Sought is the biaxial strain in the (0001) plane at which SiSnC2 (P3m1) has a density of 5.47 g/cm³, within 0.02 g/cm³. Calculations with MACE-MPA-0 in MACE are used. Runs are restricted to -2.4, -1.2, 0, +1.2 and +2.4 %, and no other settings can be used.

Starting at 0 %, the result is 5.28 g/cm³. It is known that stretching a crystal usually lowers its density. With the current value too low, -1.2 % was therefore chosen next, and 5.38 g/cm³ was obtained.

A straight line through the last two runs reaches the target at about -2.3 %. The nearest available setting is -2.4 %, which gives 5.48 g/cm³. Since the target is reached within the tolerance, the search is complete.